The question is at which biaxial strain in the (100) plane the volume per atom of GaCuSeS (Cc) reaches 21.256 Å³, within 0.070 Å³. We answer it with PBE calculations in VASP. Keep in mind that the calculations are available at -2.4, -1.2, 0, +1.2 and +2.4 % and at no other settings.

At 0 %, the result is 20.864 Å³. At this point the result is too low. It is known that stretching a crystal usually gives it more volume. Following that, the next run uses +1.2 %, and the value there is 21.210 Å³. This is acceptably close to the target of 21.256 Å³, so the search is complete.